The aim of this part was to find the pressure at which the density of TaNbN2 (P-6m2) reached 12.4 g/cm³, within 0.1 g/cm³. To answer this, calculations were run with PBEsol in Quantum ESPRESSO. Runs were possible only at the settings 0, 3, 6 and 12 GPa, so the calculations were limited to these values.

At 0 GPa, the first calculation gave 12.0 g/cm³. At this point the value was too low. From physics, pressure raises the density. Following this, 3 GPa was run next and gave 12.1 g/cm³. A linear estimate from the last two runs put the target at about 12.0 GPa. The closest setting available was 12 GPa, and the run there gave 12.4 g/cm³. This result was close enough to the target of 12.4 g/cm³, and the search was stopped after three runs.